For SrPt2As2 (P4/nmm), which biaxial strain in the (001) plane gives an in-plane stress of -1.6 GPa? Within 0.3 GPa is close enough. Calculations with MACE-MPA-0 in MACE will tell. Calculations can be run at -3, -1.5, +1.5 and +3 %, and at no other setting.

At +1.5 %, the starting point, the value is 1.3 GPa. The result so far is too high. Physics gives a guide here: more stretching needs more tensile stress. Following it, we choose -3 % and obtain -2.9 GPa. On a straight line through the last two results, the target lies at about -1.6 %. At -1.5 %, the nearest available setting, we get -1.4 GPa. The target is met, so the search finishes.

All of these runs are collected in the following table. They appear in the order they were carried out.

| strain (%) | in-plane stress (GPa) |
|---|---|
| 1.5 | 1.3 |
| -3 | -2.9 |
| -1.5 | -1.4 |